This section concerns the biaxial strain in the (001) plane needed for the minimum direct gap of VCoSi (half-Heusler) to reach 1.022 eV, within a tolerance of 0.020 eV. I ran WC calculations in FLEUR MaX-R8.1 at successive settings. All calculations start from structures that I relaxed previously with PBEsol. Calculations can be carried out only at the following settings: -3, -2, -1 and 0 %.

My first run used −1 % and gave a value of 0.915 eV. The result is too low, but one point cannot show the direction of change, so I added a run at −2 %. This gave 0.807 eV. A straight line through the last two runs reaches the target at about 0.0 %. The nearest available setting is 0 %, which gave 1.015 eV. The result agrees with the target within the tolerance, and the search was complete after three runs.